# Search for the pressure that gives ScAl3B2N6 (P3m1) a target effective hole mass

At which pressure does ScAl3B2N6 (P3m1) have an effective hole mass of 0.863 mₑ? A deviation of up to 0.005 mₑ is accepted. The search uses PBE calculations run in VASP. The set of accessible settings is limited to 0, 4, 8 and 16 GPa.

The first setting is 0 GPa. It yields 0.809 mₑ.

The first run used a setting at one end of the range. Its result was too low. Only settings on one side now remain. The next run uses 8 GPa. It gives 0.861 mₑ.

The target of 0.863 mₑ is met within the tolerance. The search stops here.